At what biaxial strain in the (110) plane does the mean nearest-neighbour distance of FeCo2Pd (P4mm) reach 2.5040 Å, within 0.0010 Å? We answer this with EAM calculations in LAMMPS. Runs are limited to 0, +1.2, +2.4 and +3.6 %, and no intermediate settings are available.

The first run, at 0 %, gives 2.5120 Å. At the extreme setting used first, the value was too high. Settings on one side are therefore the only ones left, and +1.2 % was tried next. It gave 2.5044 Å. This agrees with the target of 2.5040 Å within the tolerance, and the search ends after two runs.